### Screening crystals that contain tin for a target volume per atom

This search looks for a volume per atom of 28.77 Å³, within 0.50 Å³, among 12 crystals that contain tin. Each candidate is calculated in turn, using PBE+U in VASP.

Candidates and their known mean atomic mass:

```
candidate    structure  mean atomic mass (u)
VMn3Sn2O8         C2/m                 41.51
Gd2RuSn2          C2/m                130.60
KFeSn3O8            Cm                 44.54
Gd3Co2Sn7          P-1                118.38
EuMn6Ge2Sn4     P6/mmm                 84.75
RbCoSn3O8           Cm                 48.35
CrSnO2F2          C2/c                 40.12
Ba2TiSnO6        Fm-3m                 53.72
Mn3SnO7         P2_1/m                 35.96
Gd3Ho2Sn3     P6_3/mcm                144.72
NaMnSnO4          Cmcm                 37.23
La2Mn2SnO9        C2/m                 46.46
```

Earlier results for crystals that contain tin show that those with a higher mean atomic mass mostly have a larger volume per atom. This guides the choice.

The search begins with Gd3Co2Sn7, which gives 23.56 Å³. This is too low. So a crystal with a higher mean atomic mass is next: Gd3Ho2Sn3, with 144.72 u. It gives 29.07 Å³. This is the one that was looked for. The search stops after two runs.